## A target minimum direct gap among crystals that contain sulfur

The question is which of 14 crystals that contain sulfur reaches a minimum direct gap of 3.9 eV, to within 0.1 eV. Each candidate is calculated in turn using DD-r2SCANH in VASP. All structures used here had first been relaxed with HSE06. The mean atomic mass is already known for each candidate and is listed in the table below.

| candidate | structure | mean atomic mass (u) |
|---|---|---|
| AlAgS2 | R-3m | 49.74 |
| SiS2 | I-42d | 30.74 |
| ZnCu2SiS4 | Pmn2_1 | 43.60 |
| GaBiSO6 | P312 | 45.20 |
| SnS2 | Fd-3m | 60.94 |
| BeS | P4_2/mnm | 20.54 |
| CdCu2SiS4 | Pmn2_1 | 49.48 |
| ZnS | P4_2/mnm | 48.72 |
| Al2CuAsS2 | I-4m2 | 42.76 |
| ZnS | wurtzite | 48.72 |
| Mg2SeS | P-4m2 | 39.91 |
| AlAuS2 | I-42d | 72.02 |
| MgS | P4_2/mnm | 28.18 |
| SrAu2SiS4 | I222 | 79.74 |

The choice was guided by earlier results for crystals that contain sulfur, among which those with a higher mean atomic mass mostly have a smaller minimum direct gap.

For the first candidate, MgS, the result is 5.6 eV. Since the value is too high, the next candidate is AlAgS2, with a higher mean atomic mass of 49.74 u. Its result is 3.5 eV. A straight line through the last two results puts the target at a mean atomic mass of about 45.63 u. Of the remaining candidates, GaBiSO6 comes nearest (45.20 u), and it gives 4.5 eV. The value lies above the target. The next candidate, CdCu2SiS4, has a higher mean atomic mass of 49.48 u and gives 2.4 eV. This is too low, so a crystal with a lower mean atomic mass is next: ZnS (P4_2/mnm), whose mean atomic mass is 48.72 u. It gives 3.9 eV. The target is met by ZnS (P4_2/mnm), with 3.9 eV. The search took five runs.